We look for a crystal among 10 crystals of three elements whose minimum direct gap is 2.6 eV, to within 0.2 eV. Candidates are calculated one by one with r2SCAN0 in VASP 6.6.1. All crystal structures were first relaxed with PBEsol, and the calculations were then done on those structures.

For all candidates the mean atomic mass is already known. It is listed here.

| candidate | structure | mean atomic mass (u) |
|---|---|---|
| SnSiO4 | P2 | 35.13 |
| CsSrF3 | cubic perovskite | 55.50 |
| AlGa2As3 | P-4m2 | 65.20 |
| Ce2SnO6 | P-3m1 | 54.99 |
| Sc3GaN4 | P-43m | 32.58 |
| NaScO2 | I4_1/amd | 24.99 |
| Ti2GeO6 | C2 | 29.37 |
| ZnCdTe2 | P-4m2 | 108.25 |
| AgNO3 | R3m | 33.97 |
| Cs2SnI6 | Fm-3m | 127.33 |

Earlier results for crystals of three elements show that those with a higher mean atomic mass mostly have a smaller minimum direct gap. This guides the choice of the next candidate. We start with SnSiO4. Its minimum direct gap is 5.7 eV. The value is too high, which points to a higher mean atomic mass. The next choice, AlGa2As3 at 65.20 u, yields 2.6 eV. The search therefore ends with this crystal.